Runs with rVV10 in the unnamed code determine at which pressure the band gap of Sn2SeS (Pmn2_1) comes to 0.567 eV, within 0.010 eV. Calculations can be run at 0, 2, 4 and 6 GPa only.

Starting at 0 GPa gives 0.690 eV. The result of the first run, made at an end of the range, is too high. Only settings on one side are left, and 4 GPa comes next, giving 0.517 eV. Taking the last two runs as a straight line, the target falls at about 2.8 GPa. The closest setting available, 2 GPa, yields 0.567 eV. This is within the tolerance. The search is complete after three runs.